Our question is this: which strain along [010] under uniaxial stress brings the density of ZrHfTi2Si4Ge4 (C222) to 6.68 g/cm³, to within 0.01 g/cm³? To find out, we run calculations with PBEsol in GPAW. We can only run the calculations at the following settings: -1.5, -0.75, 0, +0.75 and +1.5 %. Values in between are not available.

We start at +0.75 % and get 6.71 g/cm³. Our result is too high, so we need to move the setting. We know that stretching a crystal usually lowers its density. That points us to +1.5 %, which gives 6.68 g/cm³. This falls within the tolerance, so the search is finished.